Among 11 crystals with the cubic Laves structure, the workflow searches for one with a density of 16.018 g/cm³ within 0.400 g/cm³. The density is obtained from LDA calculations in GPAW 26.7.0, one candidate at a time.

The mean atomic mass of each candidate is already known and is listed below.

```
candidate  mean atomic mass (u)
LaPt2                       176
LuRh2                       127
LaNi2                        85
HfCo2                        99
Li2Y                         34
Au2Pb                       200
NaAu2                       139
SrRh2                        98
LaRh2                       115
NaCu2                        50
ZrAl2                        48
```

The choice of candidates is guided by earlier results for crystals with the cubic Laves structure: there, a higher mean atomic mass mostly comes with a higher density. Starting with LaNi2, the calculated density is 9.286 g/cm³. The result is below the target. The search therefore moves to a crystal with a higher mean atomic mass, LaPt2 (176 u), which gives 15.439 g/cm³. The last two results, joined by a straight line, meet the target at a mean atomic mass of about 185 u. Of the remaining crystals, Au2Pb (200 u) is closest. It gives 16.167 g/cm³. This value matches 16.018 g/cm³ within the tolerance, so this crystal is the one that was looked for.